Adjusting the biaxial strain in the (10-10) plane until SiGe13 (R3m) has the required mean nearest-neighbour distance

Goal: find the biaxial strain in the (10-10) plane at which SiGe13 (R3m) has a mean nearest-neighbour distance of 2.39 Å (±0.01 Å). All runs used r2SCAN in the unnamed plane-wave code. Runs are only available at -3, -1.5, 0, +1.5 and +3 %.

The first run, at 0 %, gives 2.44 Å.
Since stretching a crystal usually moves its atoms apart and the value so far is too high, −3 % is the next setting to try. It gives 2.39 Å.
That is close enough, so the search stops after two runs.